The aim is to find, among 15 crystals with the wurtzite structure, a crystal whose transverse speed of sound comes to 6.9 km/s within 0.2 km/s. The transverse speed of sound of one candidate at a time is calculated with PET-OMAD-S in UPET 0.3.1.

The table below gives the mean atomic mass of each candidate, which was already known before the search began.

| candidate | mean atomic mass (u) |
|---|---|
| AlN | 20.49 |
| GaBi | 139.35 |
| InAs | 94.87 |
| BeO | 12.51 |
| CuI | 95.22 |
| CuBr | 71.72 |
| HgS | 116.33 |
| SiSn | 73.40 |
| ZnS | 48.72 |
| HgSe | 139.78 |
| InP | 72.90 |
| MgO | 20.15 |
| CdSe | 95.69 |
| HgTe | 164.09 |
| HfN | 96.25 |

In earlier results for crystals with the wurtzite structure, a lower transverse speed of sound mostly appears together with a higher mean atomic mass, and the search used this relation to decide which candidates to calculate.

1. The search starts with InAs, whose transverse speed of sound comes out at 2.1 km/s.
2. The value falls short, so MgO is calculated next, as its mean atomic mass of 20.15 u is lower. This gives 3.8 km/s.
3. That result is too low, so the next candidate is a crystal with a lower mean atomic mass: BeO, whose mean atomic mass is 12.51 u. It gives 6.9 km/s.

This crystal is therefore the one the search was looking for, found after three runs.